## The shear strain ε_xy at which Au (fcc) reaches a desired shortest interatomic distance

To find where the shortest interatomic distance of Au (fcc) comes to 2.866 Å, within 0.003 Å, we vary the shear strain ε_xy and calculate each setting with r2SCAN in the unnamed plane-wave code. Each candidate setting must come from this list: 0, +0.29, +0.57, +1.14, +1.43, +1.71 and +2 %.

We start at 0 % and obtain 2.916 Å. The search starts at an extreme setting, and the value there is too high. That leaves only one direction to go. Setting +0.57 % comes next and yields 2.900 Å.

A linear estimate from the last two results points to about +1.78 %. We run the closest setting, +1.71 %, and get 2.867 Å. That meets the target of 2.866 Å within the tolerance, so no further runs are needed.